### Search over pressure for the target lattice parameter a of Hf4CN2 (Cmme)

The goal is the pressure that brings the lattice parameter a of Hf4CN2 (Cmme) to 6.34 Å, with a tolerance of 0.01 Å. The runs use r2SCAN in VASP. For this question, the workflow performs runs at 0, 2.5, 5 and 10 GPa and at no intermediate setting.

We start at 0 GPa and obtain 6.42 Å. The current result is too high, and pressure usually shortens the lattice parameters. The next run therefore uses 5 GPa and yields 6.38 Å. A straight line through the last two runs reaches the target at about 10.0 GPa. The nearest available setting is 10 GPa, which gives 6.34 Å. The target of 6.34 Å is met within the tolerance, so no further run is needed.